**Selecting one of the crystals that contain germanium by its density**

Target: a density of 5.735 g/cm³, within 0.100 g/cm³. Candidates: 15 crystals that contain germanium. Each is calculated with AM05 in SIESTA 5.4.2, one at a time.

Known values of the mean atomic mass for all candidates:

```
candidate          mean atomic mass (u)
WGe (WC type)                       128
SiGe2Sn (R3m)                        73
Li2AuGe (F-43m)                      71
VAlGe (Fdd2)                         50
VSiGe (Fdd2)                         51
TiNbSi2Ge2 (F222)                    57
Hf2SiGe3N8 (Pm)                      51
SrAg2Ge2 (I4/mmm)                    90
Mg2ZrGeO6 (R3)                       31
ZnGeN2 (Pmc2_1)                      42
GeSnC12 (R3m)                        24
CoCuSiGe (Pmc2_1)                    56
GeSnAs2 (I-42d)                      85
SiGe4Pb3 (P-43m)                    118
Si3Ge5 (Cm)                          56
```

Earlier results for crystals that contain germanium show that those with a higher mean atomic mass mostly have a higher density. This guides the choice. The first candidate is SiGe2Sn. Its density comes out at 4.790 g/cm³. This is too low. A crystal with a higher mean atomic mass is next: GeSnAs2, with 85 u. It gives 5.678 g/cm³. This crystal is the one that was looked for.